The mean nearest-neighbour distance of Si3Ge5 (P3m1) should come to 2.393 Å, within 0.002 Å. Runs with PBEsol in GPAW search for the biaxial strain in the (0001) plane that gives it. Settings are limited to -1.2, 0, +1.2 and +2.4 %.

The first run, at 0 %, gives 2.405 Å.

Stretching a crystal usually moves its atoms apart. With the current value too high, the next setting is -1.2 %, which yields 2.393 Å.

The result is within tolerance, which ends the search after two runs.